I searched 11 crystals of space group Pm for a band gap of 3.9 eV within 0.1 eV. The band gap of each candidate was computed individually with PBEsol in Quantum ESPRESSO.

I list below the mean nearest-neighbour distance of the candidates, as known from earlier calculations.

```
candidate      mean nearest-neighbour distance (Å)
ZnCd4HgTe6                                  2.7546
Al2GaB5N8                                   1.6180
HfSi3Ge2N8                                  1.7795
Al2Cd3HgPd2                                 2.6543
Al4As3P                                     2.4146
VCrB7C                                      1.7891
Mg2HgTeSeS                                  2.5665
Sc3Al3B2N8                                  1.7817
AlCd2Ru                                     2.6092
BaPbC2S2N2Cl2                               1.9561
Al5NiCuRu3                                  2.5227
```

Earlier results show a tendency among crystals of space group Pm: a larger mean nearest-neighbour distance mostly goes with a smaller band gap. This served as a guide for the choice. A first calculation for Al2Cd3HgPd2 gave 0.0 eV. To bring the value up, I chose Al2GaB5N8, whose mean nearest-neighbour distance is smaller at 1.6180 Å. Its result was 3.9 eV. With this result inside the tolerance, this crystal is the one sought, found after two runs.